Which of 12 crystals of space group Pm has a transverse speed of sound of 6.26 km/s, to within 0.09 km/s, is determined by calculating one candidate after another with PET-MAD-S 1.6 in UPET.

For each candidate, the mean nearest-neighbour distance has been obtained in earlier calculations. These values are collected in the table below.

```
candidate,mean nearest-neighbour distance (Å)
In5AgAu4,2.779
Pd3PtGe4,2.493
Si5SnC6,1.899
CsRbGe2Cl6,2.552
TaNbC2,2.224
GaAuAsP,2.377
Hf2Te3Se,2.779
PdPt3Si2Ge2,2.446
Ba4ClF7,2.623
Cu3Ag2PdSn2,2.723
Sc2Sb2Te5Se,2.870
Bi4SeS3I4,2.822
```

For crystals of space group Pm, a larger mean nearest-neighbour distance has been found in earlier results to go mostly with a lower transverse speed of sound, and the selection was guided accordingly. The calculation for Pd3PtGe4, chosen as the first candidate, gives 2.22 km/s. Since the value is too low, the search moves to a smaller mean nearest-neighbour distance. For Si5SnC6, with 1.899 Å, 6.21 km/s is obtained. This crystal is thus the one sought, and no further candidates were calculated. In total, two runs were made.